The question for this part of the work was which of 13 crystals that contain hafnium reaches a formation energy of −0.5464 eV/atom, within 0.1000 eV/atom. We answered it with PBEsol calculations in Quantum ESPRESSO 7.5, one candidate after another. Previous calculations provide the mean nearest-neighbour distance for all candidates, which are summarised in the table that follows.

| candidate | mean nearest-neighbour distance (Å) |
|---|---|
| BaSrZrHfO6 (P4/nmm) | 2.23 |
| Y2HfGeO7 (Cm) | 1.91 |
| SrHfTiPbO6 (Pmmm) | 2.14 |
| Ba8ZrHfO12 (R-3) | 2.35 |
| Hf2Ti3C2N3 (Cm) | 2.16 |
| HfTiSi2Ge2 (F222) | 2.62 |
| ZrHfO4 (I4_1/a) | 2.07 |
| HfSnPb2O6 (P4mm) | 2.14 |
| Zr2HfTiO8 (C222) | 2.00 |
| Zr3HfO8 (C2/m) | 2.09 |
| Hf2GaSi (Pmn2_1) | 2.59 |
| HfTaNbRu3 (P4mm) | 2.71 |
| HfHgO3 (R-3c) | 2.11 |

The selection was guided by the trend seen earlier for crystals that contain hafnium, in which a larger mean nearest-neighbour distance mostly comes with a higher formation energy.

A first calculation, for ZrHfO4, yielded a formation energy of −3.5742 eV/atom. That was lower than wanted, so the search continued with HfTaNbRu3, which has a larger mean nearest-neighbour distance at 2.71 Å. Its result was −0.4061 eV/atom. Drawing a straight line through the two most recent results points to a mean nearest-neighbour distance of roughly 2.68 Å. Among the candidates left, HfTiSi2Ge2 lies closest, at 2.62 Å, and its calculation returned −0.5477 eV/atom. That matches the target of −0.5464 eV/atom, and the search was complete.